We look among 13 crystals of space group I-42d that contain arsenic for one with a heat capacity at 300 K of 23.9 J/(K·mol of atoms), within 0.1 J/(K·mol of atoms). Each candidate is calculated separately with PET-OMAD-S in UPET. For each candidate we already have the mean atomic mass, which is shown here.

| candidate | mean atomic mass (u) |
|---|---|
| MgGeAs2 | 61.69 |
| In2AsP | 83.88 |
| ZnGeAs2 | 71.96 |
| ZnSnAs2 | 83.48 |
| Al2AsP | 39.96 |
| CdSnAs2 | 95.24 |
| BeSnAs2 | 69.39 |
| ZnSiAs2 | 60.83 |
| CdSiAs2 | 72.58 |
| Ga2AsP | 61.34 |
| CdGeAs2 | 83.72 |
| GaAlAs2 | 61.64 |
| MgSnAs2 | 73.21 |

Among crystals of space group I-42d that contain arsenic, a higher mean atomic mass has so far mostly gone with a higher heat capacity at 300 K. This guides the choice of the next candidate.

1. Our first candidate, ZnGeAs2, gives 23.5 J/(K·mol of atoms).
2. With the value too low, the next choice is CdGeAs2, which has a higher mean atomic mass of 83.72 u and gives 23.6 J/(K·mol of atoms).
3. As the value falls short of the target, the next candidate is chosen with a higher mean atomic mass. This is CdSnAs2 (95.24 u), which yields 23.9 J/(K·mol of atoms).

So this is the crystal we were looking for.